For Ta2Nb4AsP5 (Imm2), the task is to tune the strain along [001] under uniaxial stress until the density is 8.350 g/cm³ to within 0.006 g/cm³. The calculations were done with PET-MAD-S 1.6+D3(BJ) in UPET. We can only run at 0, +1, +2 and +3 %, which means the closest match among those is the best we can report.

At 0 %, the first calculation comes out at 8.394 g/cm³.

The current value is too high, and stretching a crystal usually lowers its density. That makes +1 % the sensible next step. It gave 8.353 g/cm³. This one is inside the tolerance, which ends the search.